**Search over share of Rb replaced by Cs for the density of Rb2Se3 (Cmc2_1)**

For Rb2Se3 (Cmc2_1), the share of Rb replaced by Cs giving a density of 4.64 g/cm³, within 0.02 g/cm³, was sought. The runs used PBEsol in VASP. Runs were available for 0, 25, 50, 75 and 100 %, and only for these.

At 75 %, the starting point, the result was 4.52 g/cm³. Too low so far. The direction could not be told from one run, so a run at 100 % was added, which gave 4.64 g/cm³. This was within the tolerance, and the search ended after two runs.